Finding the biaxial strain in the (001) plane that gives Ba2SrTi3O9 (P4mm) the wanted volume per atom

This part concerns Ba2SrTi3O9 (P4mm). Using PBEsol calculations in VASP, I search for the biaxial strain in the (001) plane at which its volume per atom is 12.38 Å³, give or take 0.01 Å³. My runs are restricted to -2.4, -1.2, 0, +1.2 and +2.4 %.

My first calculation was at +1.2 %. The result is 12.61 Å³. The value so far was too high. Since stretching a crystal usually gives it more volume, I moved to 0 %, on the side this points to, and obtained 12.47 Å³. The linear estimate from the last two runs is about -0.8 %. At -1.2 %, the nearest setting I can use, the result is 12.38 Å³. This meets the target within the tolerance, so I concluded the search after three runs.